The aim is to find the biaxial strain in the (001) plane at which the mean nearest-neighbour distance of HfSn3O8 (Cmmm) reaches 2.064 Å, to within 0.001 Å. This is answered with PBE calculations in VASP 6.6.1. Only the settings -1.5, -1, -0.5 and 0 % are available for these runs.

The first run, at 0 %, gives 2.091 Å.

The value so far is too high. Since stretching a crystal usually moves its atoms apart, the next setting lies on the side this indicates, and −1 % gives 2.073 Å.

Fitting a straight line to the last two results puts the target at roughly −1.50 %. The closest setting that can be used is −1.5 %, and it gives 2.064 Å.

With this the target of 2.064 Å is met to within tolerance, and no further runs are needed.